Search among crystals of two elements for a crystal with a specified volume per atom

Among 15 crystals of two elements, the aim was to find one with a volume per atom of 12.21 Å³ within 0.90 Å³. The volume per atom was calculated for one candidate at a time with PBEsol+D4 in GPAW. The mean atomic mass was already known for every candidate and is listed below.

```
candidate,structure,mean atomic mass (u)
SnSe,rock salt,98.8
Al3Cu,P4/mmm,36.1
NbW,Cmmm,138.4
FeSi2,P4/mmm,37.3
KI,rock salt,83.0
KBr,rock salt,59.5
TiPd,CsCl type,77.1
TiNb,Cmmm,70.4
NbC,rock salt,52.5
TiNi,CsCl type,53.3
InPd,CsCl type,110.6
ZnS,zinc blende,48.7
ZnNi,CsCl type,62.0
PtMo3,Cu3Au type,120.7
CrN,zinc blende,33.0
```

Candidates were selected using the trend found earlier for crystals of two elements: a higher mean atomic mass mostly came with a larger volume per atom.

The search began with TiNb, which gave 16.72 Å³. The result was too high, so a crystal with a lower mean atomic mass was chosen next: TiNi, with a mean atomic mass of 53.3 u. It gave 12.97 Å³. This crystal was therefore the one sought, and the search ended.